**Matching a required volume per atom of Si (Ia-3) through the biaxial strain in the (001) plane**

The question was at which biaxial strain in the (001) plane Si (Ia-3) would have a volume per atom of 17.98 Å³, to within 0.03 Å³. Calculations with r2SCAN in GPAW were used to answer it. Calculations could be done only for the settings -2.4, -1.6, -0.8 and 0 %, and no values between or beyond these were available.

At 0 %, the first calculation gave 18.43 Å³.

At this point the value was too high. From physics, stretching a crystal usually gives it more volume. Following this, -0.8 % was run next and gave 18.20 Å³.

A linear estimate from the last two runs put the target at about -1.57 %. The closest setting available was -1.6 %, and the run there gave 17.97 Å³.

This met the target of 17.98 Å³ within the tolerance, so the search was complete.